Selecting from crystals that contain magnesium by density

Calculations with PBEsol+D3 in GPAW, one candidate at a time, are to find which of 9 crystals that contain magnesium has a density of 2.6 g/cm³ within 0.1 g/cm³. For all candidates, the mean atomic mass is known in advance:

| candidate | structure | mean atomic mass (u) |
|---|---|---|
| Mg3ZnSe4 | P-43m | 56.77 |
| MgHF | P4/nmm | 14.77 |
| Mg3ZnS4 | P-43m | 33.32 |
| MgAlGaSe4 | I-4 | 62.41 |
| Li4Mg4BiAs3 | P-43m | 46.56 |
| Li2Mg2BiAs | P-4m2 | 57.73 |
| MgZnO2 | P4/mmm | 30.42 |
| MgPbAs2 | P3m1 | 95.34 |
| Mg4Te2SeS | P-42m | 57.93 |

The choice is guided by earlier results for crystals that contain magnesium, in which the density is mostly higher where the mean atomic mass is higher.

First, Mg3ZnSe4 is calculated, giving 3.9 g/cm³. Too high. Moving to a lower mean atomic mass, the next candidate is MgZnO2 (30.42 u), which gives 5.4 g/cm³. Contrary to the rule of thumb, MgZnO2 lies further from the target, which shows that the mean atomic mass does not decide alone. The search continues. Since the result lies above the target, the next candidate should have a lower mean atomic mass. The choice is MgHF (14.77 u), giving 2.6 g/cm³. With this value inside the tolerance, the search is complete after three runs.